Question: which of 10 films with (001) faces has an electron affinity of 4.406 eV, within 0.080 eV? Electron affinity was calculated one candidate at a time with PBE in GPAW.

Known band gaps from earlier calculations, per candidate:

```
candidate      crystal structure                    film  band gap (eV)
RuP4(001)                    P-1                  11.7 Å           0.25
SrI2(001)                   Pnma                  12.8 Å           3.30
ZrO2(001)               I4_1/amd                   8.1 Å           3.26
MgZnCdO3(001)                  –  9 Å, Cd at the surface           0.21
SnO2(001)                 rutile                   9.7 Å           0.54
Ge(001)                  diamond        11.5 Å, H-capped           0.77
Bi2Se3(001)                 Pnma                  17.1 Å           1.00
CoSbS(001)                 P2_13                   8.8 Å           0.15
Si(001)                  diamond        15.0 Å, H-capped           1.00
CsCl(001)              rock salt                   3.5 Å           4.37
```

Earlier results for films with (001) faces show that those with a larger band gap mostly have a smaller electron affinity. That guides the choice here.

The first run, for Ge(001), gives 3.925 eV. The result is too low. MgZnCdO3(001), whose band gap is 0.21 eV and so smaller, gives 4.275 eV. Since the value is too low, a smaller band gap is needed. CoSbS(001), with 0.15 eV, gives 4.586 eV. Result after three runs: no hit. Based on the values so far and the search rule, the crystal being sought should have a band gap between 0.15 eV and 0.21 eV, but none of the untried candidates falls in that range. Closest was MgZnCdO3(001) at 4.275 eV.